# On the share of Sb replaced by P required for a prescribed volume per atom of Al5Sb4As (Cm)

This study seeks the share of Sb replaced by P that brings the volume per atom of Al5Sb4As (Cm) to 21.02 Å³, within 0.30 Å³, by means of PBEsol calculations with GPAW 26.7.0. In the present work, only the settings 0, 37.5, 62.5, 75 and 100 % were accessible to calculation.

The search starts at 0 % and returns 27.84 Å³. A result that is too high at the outermost setting leaves only one direction open. The subsequent run therefore used 62.5 %, for which the value was 23.35 Å³. A straight line through the last two runs reaches the target at approximately 95 %. The nearest available setting, 100 %, gives 21.00 Å³. The value thus meets the target of 21.02 Å³ within the stated tolerance, and the search ends here after three runs.